Crystals that contain arsenic: search for a set elastic constant C11

Which of 10 crystals that contain arsenic had an elastic constant C11 of 78.4 GPa, to within 5.0 GPa, was determined by calculating one candidate at a time with PET-OMat-S in UPET 0.3.1.

The volume per atom of each candidate was known from earlier calculations and is listed in the table below.

```
candidate             volume per atom (Å³)
TaMn6Al3As3 (P-6m2)                  14.01
NaFeAs2O6 (R3)                       12.88
Cu2PbAsP (P4mm)                      21.20
ZrPd7As2 (I4/mmm)                    16.91
Mg2AsBr (R3m)                        29.93
Mg2AsI (P3m1)                        27.28
Cs3SbAsBr9 (P3m1)                    39.49
Ga2In3Sb4As (R3m)                    32.53
Ga4In4Bi3SbAs4 (R3m)                 31.10
Y4ScAs5 (I4/m)                       24.00
```

In earlier results for crystals that contain arsenic, those with a larger volume per atom had mostly shown a lower elastic constant C11. The candidates were selected on this basis.

The first candidate, TaMn6Al3As3, gave an elastic constant C11 of 284.2 GPa. A result that high called for a larger volume per atom. The next candidate, Cs3SbAsBr9, with a volume per atom of 39.49 Å³, gave 14.6 GPa. A linear estimate from the last two results placed the target near a volume per atom of 33.46 Å³. The closest remaining candidate was Ga2In3Sb4As, at 32.53 Å³, which gave 72.4 GPa. From the last two results, a straight line gave a volume per atom of roughly 31.81 Å³ for the target. Ga4In4Bi3SbAs4, with 31.10 Å³, was nearest among those left and gave 78.5 GPa. This was the crystal that had been looked for, and the search ended.